Which share of Al replaced by In gives GaAlSb2 (P3m1) the wanted lattice parameter a

Using MACE with MACE-MPA-0, we vary the share of Al replaced by In for GaAlSb2 (P3m1) until its lattice parameter a comes to 4.5353 Å, within 0.0070 Å. The available runs cover 0, 25, 50, 75 and 100 % and no other settings.

We start at 25 % and obtain 4.4278 Å.

This is too low, and one run does not show which way to go. A second run at 0 % gives 4.3945 Å.

The last step went the wrong way, so the next run is at 75 %, on the other side. It gives 4.4982 Å.

The change was in the right direction but too small. The next run, at 100 %, yields 4.5354 Å.

With this, the target is met and the search is complete.